**A screen of crystals that contain indium by maximum zone-centre phonon frequency without LO shift**

Which of 12 crystals that contain indium has a maximum zone-centre phonon frequency without LO shift of 317 cm⁻¹, within 20 cm⁻¹? The maximum zone-centre phonon frequency without LO shift is calculated for one candidate at a time. The calculations use r2SCAN in the unnamed plane-wave code.

We start from known values. Earlier calculations give the volume per atom of all candidates, listed here.

| candidate | structure | volume per atom (Å³) |
|---|---|---|
| Ga2InP3 | Imm2 | 22.0 |
| MgGaInO4 | Imma | 11.6 |
| GaInAg2S4 | I-4 | 23.0 |
| ScInO3 | R-3c | 12.3 |
| GaIn2As3 | Imm2 | 26.5 |
| YSc2InN4 | I-4m2 | 12.6 |
| MgGaInO4 | R3m | 11.6 |
| In6AsPN4 | P3m1 | 18.9 |
| AlInO3 | R-3c | 9.9 |
| Y3In2N5 | Immm | 13.9 |
| ScInN2 | Pmmn | 12.0 |
| In2CuAu | P-3m1 | 20.4 |

Among crystals that contain indium, a larger volume per atom mostly goes with a lower maximum zone-centre phonon frequency without LO shift. Earlier results show this. We use it to pick the next candidate. The first calculation is for MgGaInO4 (Imma). It gives a maximum zone-centre phonon frequency without LO shift of 647 cm⁻¹. The value is too high. The next crystal, GaInAg2S4, has a larger volume per atom: 23.0 Å³. It gives 343 cm⁻¹. That is too high. So the next crystal should have a larger volume per atom. The choice is GaIn2As3, with a volume per atom of 26.5 Å³. It gives 250 cm⁻¹. The search ends here without a match. The results so far and the guiding rule place the wanted volume per atom between 23.0 Å³ and 26.5 Å³. No untried candidate falls in that range. The closest result came from GaInAg2S4, with 343 cm⁻¹.